Calculations with r2SCAN in the unnamed code are used to determine the pressure at which Pt2Si (I4/mmm) reaches a basal-plane Drude plasma energy of 6.184 eV, allowing a deviation of 0.005 eV. Calculations are available only at 0, 2, 4, 6 and 8 GPa, so the answer can be given only in terms of these settings.

A first calculation at 4 GPa gives a value of 6.201 eV. This is too high, and a single run does not show in which direction the setting should move, so a second run is made at 0 GPa, giving 6.162 eV.

The last two runs, joined by a straight line, suggest that the target lies at about 2.3 GPa. The next run therefore uses 2 GPa, the nearest setting available, and gives 6.181 eV. This falls within the tolerance around the target of 6.184 eV, so the search closes after three runs.